# Finding a chosen density among crystals of space group P-3m1

The target is a density of 5.74 g/cm³, within 0.20 g/cm³. There are 12 crystals of space group P-3m1 to choose from. Candidates are calculated one by one, using rigid-ion Morse in LAMMPS. The mean atomic mass is already available for all candidates. The table gives it.

```
candidate,mean atomic mass (u)
Zr2TiO6,36
TiSiO4,23
CoNi5O6,37
BaSr2Zr3O9,49
Mg2GeO4,26
Sr3ZrTi2O9,40
Ba2SrSn3O9,57
TiGeO4,31
Ca3ZrTi2O9,30
Ba3ZrSn2O9,59
MgNiO2,29
Ba3ZrTi2O9,50
```

The choice is guided by earlier results. In crystals of space group P-3m1, the mean atomic mass and the density mostly rise together. A higher mean atomic mass points to a higher density.

Ca3ZrTi2O9 is calculated first. The result is 4.08 g/cm³.

This lies below the target. A higher mean atomic mass should help. Sr3ZrTi2O9 is taken next, with a mean atomic mass of 40 u. The result is 5.14 g/cm³.

Use a straight line through the two latest results. It suggests a mean atomic mass of about 46 u. The nearest candidate left is BaSr2Zr3O9, at 49 u. It gives 5.57 g/cm³.

The search ends here. This crystal is the one sought.